This memo describes a search for the biaxial strain in the (0001) plane at which HfNCl (R-3m) has a minimum direct gap of 2.37 eV, within 0.01 eV. Each run is a calculation with LDA in Quantum ESPRESSO 7.5. All calculations used structures that had been relaxed beforehand with PBE+D3(BJ). The available settings are limited to 0, +0.5, +1 and +1.5 %, and no runs are possible between or beyond them.

Starting at 0 %, the calculation gives 2.46 eV.

The starting setting sat at the edge of what is available, and the value it produced is too high. That leaves only settings on one side. Running +1 % next gives 2.37 eV. That result is close enough to 2.37 eV, and the search stops.